**MnSnBi (Fmmm): finding the right biaxial strain in the (010) plane for a target density**

Take MnSnBi (Fmmm). Which biaxial strain in the (010) plane gives it a density of 9.52 g/cm³, to within 0.01 g/cm³? We'll find out by running PBE in VASP. The choices are -2.25, -1.5, -0.75 and 0 %. Those are the only settings we can run.

We start at 0 %. That gives 9.34 g/cm³. Our value is too low. Because stretching a crystal usually lowers its density, the next step is -1.5 %. It gives 9.52 g/cm³. That is close enough to 9.52 g/cm³. The search is done after two runs.